The task in this exercise is to find the share of Te replaced by Se that brings the mean nearest-neighbour distance of Ga2TeS (single layer) to 2.47 Å, to within 0.01 Å, using PBEsol as implemented in GPAW 26.7.0. Calculations are available only at the following settings: 0, 33.3, 66.7 and 100 %.

Starting at 33.3 %, the calculation yields 2.45 Å. Because the result is too low and one run gives no direction, we add a run at 100 %, which yields 2.41 Å. That step went the wrong way, so the next run is at 0 %, on the other side. It gives 2.47 Å. Here the result meets the target within the tolerance, and the search is complete after three runs.